Which of 10 crystals of space group P2_13 attains a formation energy of -1.29 eV/atom, within a tolerance of 0.04 eV/atom? Candidates are calculated in turn, at the PBE level in SIESTA 5.4.2.

For each candidate the volume per atom has been computed before, and the results are set out here.

```
candidate  volume per atom (Å³)
Hg3PBrO4                 16.279
BeAu                     13.086
NiSi                     11.614
FeSi                     11.121
AlPt                     14.963
RuSi                     13.370
OsSi                     13.785
Hg3PIO4                  17.031
Hg3PClO4                 15.897
CoSi                     10.974
```

Earlier results for crystals of space group P2_13 show that those with a larger volume per atom mostly have a lower formation energy, and this guides the choice of candidate. First in line is NiSi, with a calculated formation energy of -0.42 eV/atom. This is too high, so a crystal with a larger volume per atom is taken next: Hg3PClO4, whose volume per atom is 15.897 Å³. It gives -1.30 eV/atom. The target of -1.29 eV/atom is matched to within the tolerance, and the search among the crystals stops here.